# Selecting one of the crystals of four elements by its mean nearest-neighbour distance

Calculations with SevenNet-l3i5 in SevenNet search 8 crystals of four elements for a mean nearest-neighbour distance of 2.447 Å, within 0.020 Å. One candidate is calculated at a time.

The table below gives the known mean atomic mass of every candidate.

| candidate | structure | mean atomic mass (u) |
|---|---|---|
| GdPdRuSi2 | I-4m2 | 84.18 |
| AlGaSb2N4 | Pm | 49.53 |
| Ti2Al5Cu2Rh5 | P4mm | 62.31 |
| Zn3Cd2Se2S3 | R3m | 67.51 |
| Al3Ga3As5P | Cm | 57.97 |
| Mg4ZrGeO8 | C2/m | 27.79 |
| Al8NiCuMo2 | P4/mmm | 44.17 |
| Ca4Zr4S7O5 | P1 | 41.48 |

The search was guided by earlier results for crystals of four elements. In these, the mean nearest-neighbour distance is mostly larger where the mean atomic mass is higher.

The search begins with Ca4Zr4S7O5, which gives 2.225 Å.

The result is too low. The next crystal, Ti2Al5Cu2Rh5, has a higher mean atomic mass of 62.31 u. It yields 2.608 Å.

A straight line through the two latest results points to a mean atomic mass near 53.55 u. AlGaSb2N4 has a mean atomic mass of 49.53 u, the closest among those left. The result is 1.977 Å.

The last two results define a straight line. It reaches the target near a mean atomic mass of 59.05 u. Al3Ga3As5P, with 57.97 u, is closest. It yields 2.448 Å.

At 2.448 Å, Al3Ga3As5P meets the target of 2.447 Å. This took four runs in all.